We searched 11 crystals of space group R3 for one with a formation energy of -2.0288 eV/atom (within 0.0900 eV/atom). Candidates were calculated one after another with PBEsol in VASP 6.6.1.

The table below lists the volume per atom of each candidate, taken from earlier calculations.

```
candidate   volume per atom (Å³)
Co3NiSi4                   10.66
TiZn2GeO6                   9.88
Pt4Pb7Sb                   25.02
KLiTa2Se6                  23.56
LuAl3O6                     9.48
Na2TiMoO6                  11.24
Li7HfO6                     9.53
LiNbAgBiO6                 12.11
Y3SbO6                     14.45
MnCdAg2Cl6                 22.31
AlFe2SbO6                  10.51
```

Earlier results for crystals of space group R3 showed that those with a larger volume per atom mostly have a higher formation energy. This guided the choice of candidates.

1. For AlFe2SbO6, the first candidate, the result was -1.6638 eV/atom.
2. Too high. The next candidate, LuAl3O6, had a smaller volume per atom of 9.48 Å³ and came out at -3.2517 eV/atom.
3. A straight line through the last two results put the target at a volume per atom of about 10.27 Å³. The nearest remaining candidate was TiZn2GeO6 (9.88 Å³), which gave -2.0469 eV/atom.

It was within the tolerance, so this crystal was the one sought and the search stopped.